Search over thickness of a film with (110) faces for MgO (rock salt), target minimum direct gap 2.02 eV within 0.01 eV, using PBE in SIESTA 5.4.2. Relaxation of the structures was done earlier, with PBEsol. Only 6, 8.9, 11.9 and 14.9 Å are available as settings.

Beginning at 8.9 Å: 2.11 eV.

The result is too high. To find the direction, a run at 11.9 Å follows: 2.18 eV.

Away from the target. Switching to the other side, 6 Å gives 2.02 eV.

This is within tolerance, and the search ends after three runs.